The task is to find the biaxial strain in the (001) plane at which the volume per atom of TaNbV2O10 (Amm2) reaches 15.9 Å³, to within 0.1 Å³. Calculations with PBE in VASP 6.6.1 are used to answer it. Only the settings 0, +1, +2 and +3 % are available for calculation.

We began at +1 %, which gives 16.2 Å³. The result stands too high, and stretching a crystal usually gives it more volume. On that basis 0 % is chosen next and gives 15.9 Å³. The result is within tolerance of the target of 15.9 Å³, and the search closes here.